Tuning the mean nearest-neighbour distance of NiSi2 (fluorite) through the strain along [110] under uniaxial stress

Target: a mean nearest-neighbour distance of 2.3229 Å for NiSi2 (fluorite), within 0.0008 Å. The strain along [110] under uniaxial stress is varied in PBEsol runs with VASP. The only available settings are -3, -2, -1 and 0 %.

The first run, at 0 %, gives 2.3337 Å.
Stretching a crystal usually moves its atoms apart. With the current value too high, the next setting is -2 %, which yields 2.3228 Å.
The run at -2 % gives 2.3228 Å, which meets the target of 2.3229 Å.
Exactly 2.3229 Å would lie at about -1.98 %, interpolated between runs.